Finding the share of Ge replaced by Si that gives Ge (R-3) the lattice parameter a we want

Our task is to find the share of Ge replaced by Si at which Ge (R-3) has a lattice parameter a of 9.7098 Å, within 0.0400 Å. We shall do this by running Tersoff calculations in LAMMPS. You cannot pick any setting you like, though. A run can be carried out at 0, 12.5, 50, 87.5 and 100 % only.

A first run at 100 % returns 9.5866 Å. Our first run sat at one end of the range of settings, and the value it gave was too low. The only way forward is towards the other end, so we try 87.5 % next and obtain 9.6368 Å. We are getting closer, but not yet there. Going further, to 12.5 %, gives 9.9897 Å. The target lies between the results at 12.5 % and 87.5 %, so we try 50 %, which lies between them. It gives 9.8249 Å. The settings 50 % and 87.5 % are neighbours, and the target of 9.7098 Å lies between their results, but neither result is within the tolerance. The closest is 87.5 %, with 9.6368 Å. A straight line between the two results would reach the target at about 73 %.